**Target density for Mo2TeSe3 (P3m1): search over biaxial strain in the (0001) plane**

This search targets a density of 7.702 g/cm³, within 0.020 g/cm³, for Mo2TeSe3 (P3m1), varying the biaxial strain in the (0001) plane. All runs use PBE+D3(BJ) in VASP 6.6.1. Runs can be performed at -3, -2, -1 and 0 %, and at no other setting.

Starting at 0 %, the calculation returns 7.416 g/cm³. It is known that stretching a crystal usually lowers its density. As the value was too low, the search moved to -1 %, and the result was 7.536 g/cm³.

Linear estimation from the last two runs places the target near -2.4 %. The closest available setting, -2 %, gives 7.657 g/cm³. Not far enough yet, though in the right direction. At -3 %, further along, the result is 7.780 g/cm³. Neither -3 % nor -2 % gives a result within the tolerance of the target value, although the target of 7.702 g/cm³ lies between their results and no setting lies between them. The best available result is 7.657 g/cm³, at -2 %. By linear interpolation, the target would be reached near -2.4 %.